Which of 11 point defects in crystals that contain oxygen has a change in volume per atom of 4.19 %, within 0.20 %? We calculate the change in volume per atom for one candidate at a time, with PBEsol in the unnamed code. For each candidate, the distance to the site's neighbours from earlier calculations is listed below.

| candidate | crystal structure | defect | mean distance to neighbours (Å) |
|---|---|---|---|
| BaTiO3 | Amm2 | 25% Zr | 2.09 |
| Ga2O3 | C2/m | Ni-doped, cell of 30 atoms | 1.85 |
| Ba3TiTa2O9 | P-3m1 | S-doped, cell of 45 atoms | 2.32 |
| ZnGa2O4 | spinel | B-doped, cell of 56 atoms | 1.57 |
| GaCuO2 | Pna2_1 | Pb-doped, cell of 32 atoms | 2.58 |
| MgZnSi2O6 | R3 | 12.5% V | 1.91 |
| NbVO4 | Imm2 | 25% N | 1.79 |
| BeO | P4_2/mnm | As-doped, cell of 32 atoms | 2.06 |
| MgHfTiO5 | Amm2 | V-doped, cell of 48 atoms | 1.97 |
| ZnSiO3 | Imm2 | 8.33% N | 1.81 |
| La2O3 | P-3m1 | F-doped, cell of 30 atoms | 2.47 |

For point defects in crystals that contain oxygen, earlier results link a larger distance to the site's neighbours mostly to a larger change in volume per atom. The next candidate is chosen accordingly.

1. We start with ZnSiO3 with 8.33% N. Its change in volume per atom comes out as 0.85 %.
2. This is too low, so next is a crystal with a larger distance to the site's neighbours: BaTiO3 with 25% Zr, with 2.09 Å. It gives 4.11 %.

This crystal is therefore the one looked for. Search complete after two runs.